For YSc2N3 (P4/mmm), the aim is a strain normal to the plane of 0.533 % within 0.080 %, reached by varying the biaxial strain in the (100) plane. The runs use PBEsol in SIESTA 5.4.2. Calculations are available only at the settings -1.5, -0.75, +0.75 and +1.5 %.

The first run, at +0.75 %, gives -0.360 %. The value obtained so far is too low. Since a crystal that is stretched in a plane usually gets thinner across it, the next run uses -1.5 %, which gives 0.764 %. A linear estimate from the last two results places the target near -1.04 %. The closest setting available, -0.75 %, yields 0.377 %. No setting in the available range achieves the target of 0.533 % within the tolerance. The results for -1.5 % and -0.75 %, which are neighbours, lie on either side of it. The nearer of the two is -0.75 %, at 0.377 %, and a straight line through both results crosses the target at approximately -1.05 %.